Task: find which of 8 crystals of space group P-6m2 has a density of 10.4 g/cm³ within 0.3 g/cm³, calculating the density with PBEsol in VASP for one candidate at a time. Already available for all candidates is the mean atomic mass:

| candidate | mean atomic mass (u) |
|---|---|
| ZrHfNi6 | 78 |
| Na6SeC | 29 |
| Ta4NbP5 | 97 |
| GaAg2BC2 | 53 |
| Ni7Si4 | 48 |
| Mg4Se3S | 46 |
| ScTi4AlN2 | 36 |
| NbWBr2N2 | 77 |

In earlier results for crystals of space group P-6m2, mean atomic masses and densities mostly rise together, a higher mean atomic mass going with a higher density. This guides the choice.

The first candidate is GaAg2BC2, with a density of 7.2 g/cm³. The result is too low. ZrHfNi6, with the higher mean atomic mass of 78 u, follows and gives 10.3 g/cm³. So this crystal is the one sought.